## Volume per atom of Ge3Sn2Se5 (C2/m) as a function of biaxial strain in the (001) plane

We seek the biaxial strain in the (001) plane that brings the volume per atom of Ge3Sn2Se5 (C2/m) to 22.83 Å³, within 0.06 Å³, using PBEsol calculations in VASP. Restriction: the setting is limited to -2, -1, 0, +1 and +2 %.

Run 1 (0 %): 23.43 Å³. The value is too high. Given that stretching a crystal usually gives it more volume, the appropriate next setting is −1 %. The run with −1 % gives 23.12 Å³.

A straight line through the last two runs reaches the target at about −1.9 %. The nearest available setting is −2 %, which gives 22.82 Å³. The target is 22.83 Å³, and this result is within the tolerance. Total: three runs.